Lattice parameter c of Ge3PbTe4 (R3m) as a function of pressure, and where it meets the target

For Ge3PbTe4 (R3m), the aim is to find the pressure at which the lattice parameter c becomes 11.0860 Å, within 0.0300 Å. This was done with r2SCAN, using VASP 6.6.1. I should say that runs are possible at 0, 1, 2 and 3 GPa and at nothing in between.

At 0 GPa, the first calculation gave 11.5887 Å. The value so far is too high. Since pressure usually shortens the lattice parameters, the next setting belongs on the side that corrects this, so I tried 1 GPa, which gives 11.2936 Å. Drawing a straight line through the last two results puts the target at roughly 1.7 GPa. The closest setting I could use was 2 GPa, and it gave 11.0703 Å. This result is close enough to 11.0860 Å, so no further runs are needed. The search took three runs in total.

I have collected all of these runs in the table below, kept in the order in which they were made.

```
pressure (GPa)    c (Å)
0               11.5887
1               11.2936
2               11.0703
```